This memo tracks a search: for AlNi (CsCl type), what biaxial strain in the (001) plane brings the product of resistivity and mean free path to 7.352 ×10⁻¹⁶ Ω m² within 0.005 ×10⁻¹⁶ Ω m²? Each run uses PBEsol in GPAW. Keep in mind that the calculations can only be done at 0, +0.75, +1.5 and +2.25 %.

Starting point: 0 %, which gives 7.253 ×10⁻¹⁶ Ω m². Too low at the very first setting, which was already at the edge of the range. So the search can only continue on one side, and +1.5 % is the next stop. It returns 7.297 ×10⁻¹⁶ Ω m². That moved toward the target but fell short, so we push on to +2.25 % and get 7.350 ×10⁻¹⁶ Ω m². The search ends here, since this is within the tolerance. Total: three runs.